### Volume per atom of TaNbAg2O6 (R3) as a function of biaxial strain in the (0001) plane

At which biaxial strain in the (0001) plane does the volume per atom of TaNbAg2O6 (R3) reach 12.253 Å³, within 0.030 Å³? PBE calculations in VASP are used to find out. Runs are restricted to -2, -1, 0, +1 and +2 %, with no intermediate settings possible.

A first calculation at -1 % returns 12.390 Å³.

The search moves to -2 %, because the value is too high and stretching a crystal usually gives it more volume. The result there is 12.264 Å³. The tolerance is met, and the search concludes.